### Matching a target density of states near the Fermi level within films that contain nickel

I look for a density of states near the Fermi level of 0.455 states/eV per atom, within 0.050 states/eV per atom, among 10 films that contain nickel. Each candidate is calculated separately with PBE in Quantum ESPRESSO 7.5.

Each candidate's mean nearest-neighbour distance, taken from earlier calculations, is shown below.

```
candidate,crystal structure,film,mean nearest-neighbour distance (Å)
NiPdSi(110),half-Heusler,9.8 Å,2.36
BaNi2As2(110),C2/m,11.8 Å,2.50
FeNi3(111),Cu3Au type,10.2 Å,2.47
MnNi2Sn(110),Heusler,8.6 Å,2.54
NiIrSi2(010),Pmc2_1,11.9 Å,2.33
CoNi3PdPt(100),–,"13 Å, Pd at the surface",2.52
CoNiSi4(101),P4/mmm,12.4 Å,2.31
Ni2Au(100),C2/m,19.6 Å,2.56
Al5Ni3Cu2(110),P4/mmm,8.3 Å,2.48
NiPd(100),C2/m,4.3 Å,2.52
```

I rely on a trend seen in earlier results for films that contain nickel: a larger mean nearest-neighbour distance usually means a higher density of states near the Fermi level. I begin with NiPd(100) and get a density of states near the Fermi level of 1.758 states/eV per atom. That is above the target. Next is NiIrSi2(010), with a smaller mean nearest-neighbour distance of 2.33 Å. Result: 0.354 states/eV per atom. A linear estimate gives a mean nearest-neighbour distance of about 2.34 Å. Among the remaining candidates, NiPdSi(110) is closest with 2.36 Å. It gives 0.483 states/eV per atom. This crystal meets the target. Done after three runs.